Target: a bulk modulus of 173.5 GPa, within 5.0 GPa, for one of 11 crystals that contain gallium. Calculations are done one at a time with SevenNet-l3i5 in SevenNet 0.13.0. The table below gives the mean nearest-neighbour distance of the candidates as found in earlier calculations.

| candidate | structure | mean nearest-neighbour distance (Å) |
|---|---|---|
| Ti4TaAlGa4 | C2/m | 2.7903 |
| Ga6PN5 | Cm | 1.9955 |
| Ga5InSb3As3 | Cm | 2.5610 |
| Zn2GaIn3O8 | Cm | 2.0290 |
| Sc3Al4GaO12 | R3 | 1.9234 |
| VGaO4 | Cmmm | 1.9038 |
| GaInN2 | P3m1 | 2.0178 |
| AlGa3O6 | R3 | 1.9244 |
| YGa2InO6 | Cm | 1.9678 |
| YGaTl | P-62m | 2.9513 |
| Zn2GaAgS4 | Pmn2_1 | 2.3472 |

Choice of candidate uses a trend from earlier results: among crystals that contain gallium, those with a larger mean nearest-neighbour distance mostly have a lower bulk modulus.

For GaInN2, taken first, the bulk modulus is 140.8 GPa. The result is below target. Next comes VGaO4, whose mean nearest-neighbour distance is smaller at 1.9038 Å, and it gives 174.7 GPa. It meets the target of 173.5 GPa. This is the crystal sought.